# Adjusting pressure to reach a target volume per atom for InB5N6 (P-62m)

Goal: a volume per atom of 9.50 Å³ for InB5N6 (P-62m), within 0.05 Å³, by adjusting the pressure. All runs use r2SCAN+D3(BJ) in VASP. In this workflow I am limited to the settings 0, 2, 4 and 6 GPa.

At 0 GPa, the first calculation yields 10.31 Å³. So far the result has been too high. Pressure lowers the volume per atom, which is why I chose 2 GPa for the next run. The result was 9.82 Å³. A linear estimate from the last two runs puts the target near 3.3 GPa, so I run at 4 GPa, the closest setting available. It gives 9.49 Å³. The value is within the tolerance, which completes the search in three runs.